### How to search crystals that contain carbon for a target minimum direct gap

Among 8 crystals that contain carbon, we look for one whose minimum direct gap comes to 7.6 eV, allowing 0.1 eV either way. We calculate the minimum direct gap with PBE0 in VASP 6.6.1, one crystal at a time. These calculations did not relax the structures themselves. The structures had already been relaxed with HSE06+D3. We already know the mean atomic mass of every candidate. It is shown in the table below.

| candidate | structure | mean atomic mass (u) |
|---|---|---|
| H4CSN2 | Pmc2_1 | 9.5 |
| H4SeCN2 | Pmc2_1 | 15.4 |
| Te2C | Pnma | 89.1 |
| CS2 | Pnma | 25.4 |
| H4CN2O | Pnma | 7.5 |
| Se2C | Pnma | 56.7 |
| CO2 | Pnma | 14.7 |
| TeH4CN2 | Pnma | 21.5 |

When we choose among the candidates, a pattern from earlier results helps. In crystals that contain carbon, those with a higher mean atomic mass mostly have a smaller minimum direct gap.

1. The first candidate is H4SeCN2. Its minimum direct gap comes out as 4.8 eV.
2. Too low. So the next pick has a lower mean atomic mass. H4CN2O, with 7.5 u, gives 7.6 eV.

This lies close enough to 7.6 eV, so the search ends with this crystal after two runs.